## Search among crystals that contain zirconium for a given density

Among 14 crystals that contain zirconium, one with a density of 5.238 g/cm³ within 0.100 g/cm³ is sought. PBE+D3(BJ) calculations in VASP 6.6.1, one candidate at a time. The candidates with their known mean atomic mass:

```
candidate	structure	mean atomic mass (u)
ZrTa2PtSe8	C2	106.66
Zr4Se5S3	P3m1	71.33
ZrSe2	fluorite	83.06
ZrNbGe2O8	Pmm2	38.12
ZrSn2S6	P-3m1	57.89
ZrMoTe2Se2	Pm	100.05
ZrHfTe2SeS	P3m1	105.99
ZrHfSnSe6	P3m1	95.81
ZrTiS6	Pm	41.43
Zr2AlPd3Cl2	I-4m2	74.95
ZrHf2SnTe8	P2/m	132.31
ZrSn2Se3S3	P3m1	73.53
Zr2Se3S	P3m1	75.24
Zr2Pt3Se8S2	P-3m1	97.57
```

Among crystals that contain zirconium, those with a higher mean atomic mass have mostly had a higher density in earlier results, which guides the search. The first candidate, ZrTa2PtSe8, gives 8.125 g/cm³. Above the target, so a lower mean atomic mass is tried next. ZrTiS6, at 41.43 u, gives 3.611 g/cm³. A straight line through the last two results gives a mean atomic mass of about 64.94 u. The nearest candidate left, Zr4Se5S3 with 71.33 u, gives 5.108 g/cm³. A straight line through the last two results puts the target at a mean atomic mass of about 73.93 u. Nearest among those left is ZrSn2Se3S3 (73.53 u), giving 5.149 g/cm³. This crystal is the one looked for, and the search ends here.